**Matching a required density within a set of crystals that contain lithium**

Search over 16 crystals that contain lithium for a density of 3.9 g/cm³, to within 0.1 g/cm³. Calculations: rVV10 in Quantum ESPRESSO, one crystal at a time. Candidates with their known mean atomic mass:

```
candidate     structure  mean atomic mass (u)
Li2CdGe         Heusler                    50
LiLaBr4            R-3m                    78
LiTaO3           P4/mbm                    47
LiAlSi     half-Heusler                    21
Li3Sb             Fm-3m                    36
LiInSi     half-Heusler                    50
LiZnP      half-Heusler                    34
LiAg2Sn         Heusler                    85
Li2CdSi         Heusler                    39
LiZnN      half-Heusler                    29
LiTaO3             Cmcm                    47
Li3Bi             Fm-3m                    57
LiSbBr4            R-3m                    75
LiGaSi     half-Heusler                    35
LiAsBr4            R-3m                    67
LiBiBr4            R-3m                    89
```

In earlier results for crystals that contain lithium, a higher density was mostly found together with a higher mean atomic mass. This steers the choice.

Run 1: Li2CdGe, with a density of 4.9 g/cm³. Since the last result is too high, tried LiGaSi (a lower mean atomic mass, 35 u) and got 3.3 g/cm³. Linear estimate from the last two results: target near a mean atomic mass of 41 u. Closest remaining candidate is Li2CdSi (39 u). Result: 3.9 g/cm³. Li2CdSi gives 3.9 g/cm³, close enough to 3.9 g/cm³. Stopping here, three runs in all.